## Zn4Te3Se (P-43m): formation energy against share of Te replaced by S

At what share of Te replaced by S does the formation energy of Zn4Te3Se (P-43m) reach -0.78 eV/atom, within 0.02 eV/atom? To be settled by PBEsol calculations in VASP. Only 0, 33.3, 66.7 and 100 % can be run, and nothing else is available.

Starting at 66.7 % gives -0.63 eV/atom.
The value is too high, but a single run gives no direction. Tried 100 % next and got -0.77 eV/atom.
Inside the tolerance, so search finished. Total: two runs.